### Which of the zinc-doped crystals has the wanted substitution energy

We look among 9 zinc-doped crystals for one with a substitution energy of 0.512 eV, within 0.040 eV. Each candidate is calculated separately with PET-OMat-S in UPET.

From earlier calculations we have the following values of change in volume per atom for the candidates.

| candidate | crystal structure | defect | change in volume (%) |
|---|---|---|---|
| VCoSi | half-Heusler | Zn-doped, cell of 24 atoms | 0.8 |
| TaAl5Rh4 | P4/mmm | Zn-doped, cell of 40 atoms | 0.0 |
| Ti2SiGe | Pmmm | Zn-doped, cell of 32 atoms | -0.3 |
| Zr2Cu | I4/mmm | Zn-doped, cell of 27 atoms | 0.6 |
| AlGa2PN2 | Cm | Zn-doped, cell of 24 atoms | -0.7 |
| Al2Ru | Fddd | Zn-doped, cell of 24 atoms | -0.1 |
| CaCdAu2 | Heusler | Zn-doped, cell of 32 atoms | -0.2 |
| MnPd | CsCl type | Zn-doped, cell of 32 atoms | -0.5 |
| AlGaAg2Se4 | I-4 | Zn-doped, cell of 32 atoms | 0.0 |

Among zinc-doped crystals, a larger change in volume per atom has so far mostly gone with a higher substitution energy. This guides the choice of the next candidate.

For Zn-doped VCoSi, the first crystal we calculate, the substitution energy is 2.358 eV. The value exceeds the target. Next is Zn-doped CaCdAu2, with a smaller change in volume per atom, namely -0.2 %. The calculation gives 0.815 eV. From the last two results, a linear estimate gives a change in volume per atom of about -0.4 %. Among the crystals not yet calculated, Zn-doped MnPd is closest with -0.5 %. Its result is -0.818 eV. A linear estimate from the last two points suggests a change in volume per atom near -0.3 %. The closest remaining candidate is Zn-doped Ti2SiGe, at -0.3 %, which gives 0.499 eV. This is the crystal that meets the target of 0.512 eV, so the search is complete.